### A hunt through crystals that contain nitrogen for a target band gap

Out of 13 crystals that contain nitrogen, which one comes to a band gap of 5.6 eV, within 0.2 eV? We check the candidates one after another with rev-vdW-DF2 in VASP. The crystal structures were relaxed beforehand with PBEsol, a different method from the one used for these values.

Each candidate's mean atomic mass is known in advance, as the table shows:

<table>
<tr><th>candidate</th><th>structure</th><th>mean atomic mass (u)</th></tr>
<tr><td>AlN</td><td>wurtzite</td><td>20</td></tr>
<tr><td>Sc2InN3</td><td>P-3m1</td><td>41</td></tr>
<tr><td>LiSiNO</td><td>Pca2_1</td><td>16</td></tr>
<tr><td>Sc4Al2GaInN8</td><td>P2/m</td><td>33</td></tr>
<tr><td>Al3BN4</td><td>P6_3mc</td><td>18</td></tr>
<tr><td>Ca3AsN</td><td>Pnma</td><td>42</td></tr>
<tr><td>ZrHf3N4</td><td>Pm-3m</td><td>85</td></tr>
<tr><td>Ca12AsP3N4</td><td>Pm</td><td>35</td></tr>
<tr><td>Ta3CN2</td><td>Amm2</td><td>97</td></tr>
<tr><td>Ti2Nb3WN6</td><td>P3m1</td><td>54</td></tr>
<tr><td>ZrSiGeN4</td><td>Cm</td><td>35</td></tr>
<tr><td>MoN</td><td>NiAs type</td><td>55</td></tr>
<tr><td>GaInC3N6</td><td>R3c</td><td>28</td></tr>
</table>

Past results for crystals that contain nitrogen point the way, since a higher mean atomic mass in these crystals has mostly come with a smaller band gap.

First up is Ti2Nb3WN6, and its band gap is 0.0 eV.

That falls short of the target, which points to a lower mean atomic mass. The choice is Al3BN4, with a mean atomic mass of 18 u, and it comes out at 3.5 eV.

Since the value falls short, we look for a lower mean atomic mass and choose LiSiNO, with 16 u. Its result is 5.5 eV.

This is the crystal we were looking for.